## Target volume per atom search in crystals of four elements

Sought here is a crystal among 12 crystals of four elements with a volume per atom of 11.353 Å³, within 0.300 Å³. Values come from SevenNet-l3i5 in SevenNet, one candidate at a time. For guidance, the known mean atomic mass of each candidate appears in the following table.

| candidate | structure | mean atomic mass (u) |
|---|---|---|
| Al4Co2NiPt | P4/mmm | 59.95 |
| ZrTiCo2O6 | R3 | 35.30 |
| CsLuTi2O6 | Amm2 | 49.96 |
| Zr3Hf2TaN6 | P3m1 | 74.64 |
| Ba3Ti2NbO9 | P-3m1 | 49.64 |
| Cd2HgSe2S | I-4m2 | 102.57 |
| TiCd2SiO6 | P4/mmm | 39.68 |
| CdCuW2O8 | P2 | 55.97 |
| Ta2W2Si7Ge | Pm | 83.23 |
| NiCu2PdSn4 | P-3m1 | 95.88 |
| HfNbNO3 | P2_1 | 55.57 |
| Pd2Pt2GeSn | Pmmm | 132.39 |

For crystals of four elements, a higher mean atomic mass has mostly gone with a larger volume per atom in earlier results. The choice is guided by that.

A first calculation, for Ba3Ti2NbO9, returns 13.588 Å³.

Above target, so the search moves to a lower mean atomic mass: ZrTiCo2O6 at 35.30 u gives 11.267 Å³.

The search ends here, after two runs: this crystal meets the target, 11.353 Å³.